The question is which of 8 crystals that contain zirconium reaches a minimum direct gap of 0.890 eV to within 0.100 eV. Candidates are calculated one after another with PBE in Quantum ESPRESSO. For each candidate, the mean nearest-neighbour distance is already available from previous calculations, as follows.

| candidate | structure | mean nearest-neighbour distance (Å) |
|---|---|---|
| ZrCoSb | half-Heusler | 2.639 |
| ZrHfPb2O6 | I4mm | 2.151 |
| SrZr2SnO6 | Pmm2 | 2.132 |
| ZrHgN2 | R-3m | 2.324 |
| ZrHfSe4 | P-4m2 | 2.690 |
| ZrTiS4 | P4/nbm | 2.397 |
| SrZr2PbO6 | Pmm2 | 2.158 |
| Zr2AgSbO6 | P4/mmm | 2.219 |

Within crystals that contain zirconium, the mean nearest-neighbour distance and the minimum direct gap have so far tended to move in opposite directions, those with a larger mean nearest-neighbour distance mostly having a smaller minimum direct gap. This informs the selection.

Candidate 1: ZrTiS4. Result: 0.307 eV. Below target. Next: ZrHgN2, smaller mean nearest-neighbour distance (2.324 Å). Result: 0.875 eV. The crystal sought has thus been found, and the search is complete.